This section searches for the pressure that gives FeNiBP (Pm) a lattice parameter c of 5.672 Å, with a tolerance of 0.005 Å. All runs use LDA, as implemented in SIESTA. The available settings are limited to 0, 2, 4, 6 and 8 GPa.

A first calculation at 0 GPa gives 5.726 Å. The value so far is too high. Since pressure usually shortens the lattice parameters, the next setting is 4 GPa, which gives 5.673 Å. With this result inside the tolerance, the search is complete after two runs.